Which pressure gives Sb2CO5 (Imm2) a mean nearest-neighbour distance of 1.7158 Å? A deviation of up to 0.0006 Å is accepted. The mean nearest-neighbour distance is calculated with SevenNet-0+D3(BJ) in SevenNet 0.13.0. Calculations can be done for 0, 1.5, 3 and 4.5 GPa and for no other setting.

The first setting tried is 1.5 GPa. It yields 1.7246 Å.

Current value: too high. Because pressure usually brings the atoms closer together, we move to 4.5 GPa. Result: 1.7161 Å. This is within the tolerance. The search ends.